We look for the biaxial strain in the (010) plane at which the volume per atom of Li2CdSnS4 (Pmn2_1) reaches 24.22 Å³, within 0.06 Å³, using SevenNet-0 in SevenNet. Any run has to use one of -1.5, 0, +1.5 and +3 %.

At 0 %, the first result is 23.46 Å³.

It is known that stretching a crystal usually gives it more volume. As the current value is too low, the search moves to +1.5 % and obtains 23.86 Å³.

The linear estimate from the last two runs is about +2.9 %. At +3 %, the nearest setting available, the result is 24.26 Å³.

That is close enough to the target of 24.22 Å³, and the search stops here.